# Searching among crystals that contain arsenic for a given density

Among 13 crystals that contain arsenic, we look for one with a density of 6.525 g/cm³, within 0.100 g/cm³. The density is calculated with PET-MAD-S 1.6 in UPET 0.3.1 for one candidate after another. The following table gives the mean atomic mass of all candidates, known before the search begins.

| candidate | mean atomic mass (u) |
|---|---|
| Ga2BSb2As (I-4m2) | 78.1 |
| CaCuAs (P6_3/mmc) | 59.5 |
| Al3InAsP3 (R3m) | 45.5 |
| Cd2AsI (R-3m) | 106.7 |
| ZnSnAs2 (P3m1) | 83.5 |
| AlGaInAsP2 (Pmm2) | 58.1 |
| LuMgCuAs2 (P3m1) | 82.5 |
| In2AsP (P3m1) | 83.9 |
| GaAs (zinc blende) | 72.3 |
| In4SbAs2N (Pm) | 93.1 |
| Ta2Nb3As5 (C2/m) | 101.5 |
| Na2LiAs3S6 (P2/m) | 39.2 |
| Mg2As2O7 (C2/m) | 28.2 |

Among crystals that contain arsenic, a higher mean atomic mass has mostly gone together with a higher density in earlier results, and this guides our choice. First we calculate In2AsP and find 5.154 g/cm³. This is too low, so we turn to a crystal with a higher mean atomic mass: Cd2AsI, whose mean atomic mass is 106.7 u. It gives 6.578 g/cm³. The search is finished, since this crystal comes close enough to 6.525 g/cm³. It took two runs.